### Search among crystals that contain silicon for a target mean nearest-neighbour distance

We searched 11 crystals that contain silicon for one with a mean nearest-neighbour distance of 1.8333 Å (within 0.0300 Å). Candidates were calculated one after another with PBE in VASP.

We used the known mean atomic mass of the candidates, listed here.

```json
[
  {"candidate": "HgSiBiAs", "structure": "R3m", "mean atomic mass (u)": 128},
  {"candidate": "HfSiO4", "structure": "F222", "mean atomic mass (u)": 45},
  {"candidate": "LaNiHgSi", "structure": "Cmmm", "mean atomic mass (u)": 107},
  {"candidate": "Si3Ge3N8", "structure": "C2", "mean atomic mass (u)": 30},
  {"candidate": "YCo2Si2", "structure": "I4/mmm", "mean atomic mass (u)": 53},
  {"candidate": "Fe2Si", "structure": "P-3m1", "mean atomic mass (u)": 47},
  {"candidate": "SiGeSn", "structure": "P3m1", "mean atomic mass (u)": 73},
  {"candidate": "Si4Ge3Sn", "structure": "P-43m", "mean atomic mass (u)": 56},
  {"candidate": "SiGe2PbS5", "structure": "Cm", "mean atomic mass (u)": 60},
  {"candidate": "Si2GeSnO8", "structure": "P2/m", "mean atomic mass (u)": 31},
  {"candidate": "Sc2Al2SiO8", "structure": "Cm", "mean atomic mass (u)": 23}
]
```

For crystals that contain silicon, earlier results indicated that the mean nearest-neighbour distance is mostly larger where the mean atomic mass is higher. The choice was guided by this.

1. We started with HgSiBiAs, which gave 2.6156 Å.
2. Too high. The next candidate, Si4Ge3Sn, had a lower mean atomic mass of 56 u and came out at 2.4624 Å.
3. This was too high, so a crystal with a lower mean atomic mass came next: Sc2Al2SiO8, whose mean atomic mass is 23 u. It gave 1.8475 Å.

This crystal met 1.8333 Å, which ended the search after three runs.